Which crystal, of 12 mercury-doped crystals, reaches a substitution energy of 5.34 eV, within 0.20 eV? Candidates are calculated singly with PET-OMat-S+D3(BJ) in UPET. The table lists the distance to the site's neighbours of each candidate, taken from earlier calculations.

\begin{tabular}{lrrr}
\hline
candidate & crystal structure & defect & mean distance to neighbours (Å) \\
\hline
Ga3InSe3S & P3m1 & Hg-doped, cell of 32 atoms & 2.59 \\
AlGaIn2P4 & P3m1 & Hg-doped, cell of 32 atoms & 2.53 \\
MgCd2S3 & P6\_3mc & Hg-doped, cell of 36 atoms & 2.56 \\
AlGaIn2SbAs3 & Pm & Hg-doped, cell of 32 atoms & 2.66 \\
LiTaO3 & R3c & Hg-doped, cell of 40 atoms & 2.45 \\
NaBr & rock salt & Hg-doped, cell of 32 atoms & 3.10 \\
GaIn3Se4 & P3m1 & Hg-doped, cell of 32 atoms & 2.73 \\
Ga3InTe2Se2 & P3m1 & Hg-doped, cell of 32 atoms & 2.69 \\
AlBP2 & P-4m2 & Hg-doped, cell of 32 atoms & 2.45 \\
AlCdAsSe & R3m & Hg-doped, cell of 28 atoms & 2.66 \\
AlSb & Pa-3 & Hg-doped, cell of 32 atoms & 2.81 \\
Al3GaO6 & R3 & Hg-doped, cell of 40 atoms & 2.32 \\
\hline
\end{tabular}

Earlier results for mercury-doped crystals show that those with a larger distance to the site's neighbours mostly have a lower substitution energy. This guides the choice of candidate. The first candidate is Hg-doped Ga3InSe3S, with a substitution energy of 1.15 eV. Too low. Next comes Hg-doped Al3GaO6, with a smaller distance to the site's neighbours of 2.32 Å. Result: 6.20 eV. Since the value is too high, Hg-doped LiTaO3 is tried next for its larger distance to the site's neighbours of 2.45 Å. It gives 5.24 eV. A match. Search finished after three runs.